# Searching crystals that contain zinc for a target volume per atom

Among 8 crystals that contain zinc, the question is which has a volume per atom of 23.49 Å³, within 0.60 Å³. To answer it, candidates are calculated in turn with LDA in SIESTA 5.4.2.

The table below lists each candidate with its mean atomic mass, which is known in advance.

| candidate | structure | mean atomic mass (u) |
|---|---|---|
| ZnCd3O4 | Pm-3m | 58.3 |
| Zn2AlAgSe2S2 | Fmm2 | 61.0 |
| ZnTe | P6_3/mmc | 96.5 |
| Zn2CdTe3 | I-4m2 | 104.3 |
| MgZnO2 | P3m1 | 30.4 |
| ZnCdTe2 | R-3m | 108.2 |
| ZnCoTe2 | R3m | 94.9 |
| MgZn2S3 | Pmn2_1 | 41.9 |

For crystals that contain zinc, previous results suggest a simple guide: where the mean atomic mass is higher, the volume per atom is mostly larger as well. The candidates are picked with this in mind. We begin with ZnCd3O4. Its volume per atom comes out as 11.90 Å³. That is too low, so the next candidate has a higher mean atomic mass: Zn2CdTe3, with 104.3 u. It gives 28.62 Å³. The last two points, on a straight line, reach the target at a mean atomic mass near 90.2 u. The nearest candidate still untried is ZnCoTe2 (94.9 u), which gives 23.72 Å³. This is close enough to 23.49 Å³, so this crystal is the answer to the search.